Which of 8 crystals of space group P2_1 has a maximum zone-centre phonon frequency without LO shift of 745.5 cm⁻¹, within 30.0 cm⁻¹, is determined with PET-OMAD-S in UPET, the maximum zone-centre phonon frequency without LO shift being calculated for one candidate at a time. Known values of the mean atomic mass are given for all candidates in the following table.

| candidate | mean atomic mass (u) |
|---|---|
| CdAgIrSn | 133 |
| Ca2YInTe5 | 102 |
| HfWO4 | 71 |
| WMoGe2 | 106 |
| Re2SiGe | 118 |
| Cd2SiGeN4 | 48 |
| GaRu2P | 76 |
| ZnH4SN2 | 16 |

The choice is guided by earlier results for crystals of space group P2_1, in which those with a higher mean atomic mass mostly have a lower maximum zone-centre phonon frequency without LO shift.

A maximum zone-centre phonon frequency without LO shift of 892.4 cm⁻¹ is obtained for the first candidate, Cd2SiGeN4.

The value lies above the target. The next candidate, HfWO4, has a higher mean atomic mass (71 u) and yields 741.0 cm⁻¹.

This crystal matches the target of 745.5 cm⁻¹, and the search is stopped.